Search among 8 crystals of space group P-62m that contain sulfur for a formation energy of -1.31 eV/atom, tolerance 0.04 eV/atom. Method: PBEsol in the unnamed plane-wave code, one candidate per run. The table lists the known mean atomic mass of each candidate.

```
candidate  mean atomic mass (u)
CoSb6S2                      95
Cd6SeS5                      76
Ca6SeS5                      40
Zn6SeS5                      53
Hf3P2S3                      87
Mg6SeS5                      32
Hf3As2S3                     98
K5AgS3                       44
```

For crystals of space group P-62m that contain sulfur, earlier results show a trend: those with a higher mean atomic mass mostly have a higher formation energy. The search uses this. First candidate: CoSb6S2. Its formation energy is 0.17 eV/atom. Above target. Next candidate: Ca6SeS5, whose mean atomic mass is lower at 40 u. Result: -2.10 eV/atom. A linear estimate puts the target at about 59 u in mean atomic mass. The nearest candidate left is Zn6SeS5, with 53 u. Result: -0.51 eV/atom. A straight line through the last two results puts the target at a mean atomic mass of about 46 u. Of those left, K5AgS3 comes nearest (44 u). It gives -0.83 eV/atom. Search closed. Based on the results so far and the search rule, the target crystal should have a mean atomic mass between 40 u and 44 u. No untried candidate falls in that range. The closest result was that of K5AgS3, at -0.83 eV/atom.